The aim is to find the biaxial strain in the (0001) plane that brings the density of BN (P6_3/mmc) to 2.45 g/cm³, within a tolerance of 0.01 g/cm³. The calculations are carried out with vdW-DF-cx in VASP 6.6.1. Only the settings -3, -2, -1 and 0 % were available for the calculations.

The series began at 0 %, with a result of 2.35 g/cm³.
It is known that stretching a crystal usually lowers its density. As the present value is too low, the search moved to -1 %, which gave 2.40 g/cm³.
According to a linear estimate based on the last two runs, the target lies at about -2.0 %. The nearest possible setting is -2 %, and it gave 2.45 g/cm³.
The result agrees with the target of 2.45 g/cm³ within the tolerance, so no further runs are needed. The search took three runs.